The aim is to find the strain along [001] under uniaxial stress at which the density of MnFe2 (C2/m) reaches 8.676 g/cm³, to within 0.010 g/cm³. Calculations with PBEsol in GPAW 26.7.0 are used for this. Calculations are restricted to -2.4, -1.2, 0, +1.2 and +2.4 %, with no values in between.

The first run, at 0 %, gives 8.787 g/cm³.
Current value: too high. As stretching a crystal usually lowers its density, the search turns to +2.4 %, which returns 8.669 g/cm³.
That meets the target of 8.676 g/cm³ within the tolerance, and the search stops after two runs.
For exactly 8.676 g/cm³, interpolation between the runs gives a setting of about +2.26 %.